At which biaxial strain in the (010) plane does the volume per atom of Nb2O5 (Pmmn) reach 14.787 Å³, within 0.030 Å³? SevenNet-0+D3(BJ) calculations in SevenNet 0.13.0 answer this. Calculations are available only at the following settings: 0, +0.75, +1.5 and +2.25 %.

At +1.5 %, the first run yields 14.735 Å³.

The result is too low, and because stretching a crystal usually gives it more volume, the next setting is +2.25 %. It yields 14.867 Å³. No available setting meets the target of 14.787 Å³. The results for the neighbouring settings +1.5 % and +2.25 % bracket it, but neither lies within the tolerance. The closest is +1.5 %, with 14.735 Å³. A straight line between the two results reaches the target at about +1.80 %.